At what biaxial strain in the (001) plane does the mean nearest-neighbour distance of W4Se3S5 (Pm) reach 2.447 Å, to within 0.001 Å? We answer this with calculations using r2SCAN+D3(BJ) in VASP. The set of available settings is limited to 0, +1, +2 and +3 %.

At 0 %, the first calculation gives 2.434 Å.
Our value is too low. It is known that stretching a crystal usually moves its atoms apart, so the search continues with +2 %. This gives 2.447 Å.
As this falls within the tolerance, we stop the search, having made two runs in total.